### Search over biaxial strain in the (110) plane for a target Drude plasma energy in LiAg (CsCl type)

The task was to find the biaxial strain in the (110) plane at which the Drude plasma energy of LiAg (CsCl type) reached 7.687 eV, within 0.009 eV. This was determined with PBEsol calculations in SIESTA. Runs were restricted to -1, 0, +1 and +2 %.

At -1 %, the initial run yielded 7.810 eV. Since the first run was already at the limit of the range and gave too high a value, the remaining settings all lay in one direction. 0 % was selected next. Result: 7.777 eV. A linear estimate from the last two results put the target at about +2.7 %. The run was made at +2 %, the closest setting, and gave 7.625 eV. A straight line through the last two runs reached the target at about +1.2 %. The nearest available setting was +1 %, which gave 7.684 eV. The result met the target of 7.687 eV within the tolerance, so no further runs were made.